# Searching crystals that contain sulfur for a target volume per atom

Our goal is a volume per atom of 20.15 Å³, within 0.40 Å³, among 11 crystals that contain sulfur. We run PBE in CP2K 2026.2 on one candidate at a time.

For every candidate, the mean atomic mass is known beforehand and listed here.

| candidate | structure | mean atomic mass (u) |
|---|---|---|
| SnPbTeS | R3m | 121 |
| SiGeS4 | I-4 | 38 |
| K3PSe2S2 | Fmm2 | 46 |
| Rb2PtS2 | Immm | 86 |
| Sn3Te2S | I4/mmm | 107 |
| CdHgSeS | P3m1 | 106 |
| Ba2SI2 | Ibam | 112 |
| TaNbS5 | Amm2 | 62 |
| HfMoS5 | I4mm | 62 |
| ScInS3 | P6_3/mmc | 51 |
| TiNbS4 | Cmmm | 45 |

Earlier results for crystals that contain sulfur show that those with a higher mean atomic mass mostly have a larger volume per atom. We use this to guide the choice.

Our first candidate, TaNbS5, gives a volume per atom of 24.72 Å³. Too high. We pick TiNbS4, whose mean atomic mass is lower at 45 u, and obtain 20.05 Å³. This is the crystal we were looking for, so the search stops here.